Adjusting share of Sn replaced by Zr to reach a set lattice parameter c for SnO2 (C2/m)

At which share of Sn replaced by Zr does the lattice parameter c of SnO2 (C2/m) come to 6.950 Å, within 0.010 Å? This is determined by calculations with HSE06 in the unnamed code. The available settings are limited to 0, 25, 50, 75 and 100 %, and no runs are possible in between.

The first run, at 75 %, gives 7.000 Å. The result lies above the target. A second run at 25 % is made to find the direction and yields 6.884 Å. Fitting a straight line to the last two results puts the target near 53 %. A run at 50 %, the nearest available setting, yields 6.949 Å. The search ends here, since the result is close enough to the target. Total: three runs.